## Target band gap among crystals that contain germanium

This section searches 11 crystals that contain germanium for a band gap of 0.523 eV ± 0.050 eV. Calculations use revPBE in PySCF, one candidate at a time. All structures had been relaxed beforehand using PBEsol.

Each candidate is listed with its known mean atomic mass.

```
candidate    structure  mean atomic mass (u)
CsGeCl3            R3m                  62.4
SiGe       zinc blende                  50.4
CsGeBr3            R3m                  89.1
GePbB2C           Ima2                  62.7
CsGeI3             R3m                 117.2
SiGe          wurtzite                  50.4
Pd2Ge            P-62m                  95.2
Si2GeSn           Pmm2                  61.9
GePbSeS         Pmn2_1                  97.7
GeSnPb2           Pmm2                 151.4
Si3Ge3N8           P-6                  29.6
```

Trend used for selection, valid for crystals that contain germanium: a higher mean atomic mass usually goes with a smaller band gap, according to earlier results.

First calculated: CsGeI3, with a band gap of 0.401 eV. Too low. Next candidate with a lower mean atomic mass: Pd2Ge (95.2 u), result 0.000 eV. For Pd2Ge, the deviation from the target increased despite the trend in mean atomic mass. The rule of thumb does not hold in every case. Since the value is below the target, CsGeBr3 is chosen for its lower mean atomic mass (89.1 u). Result: 0.520 eV. This is the crystal being searched for, and the search ends.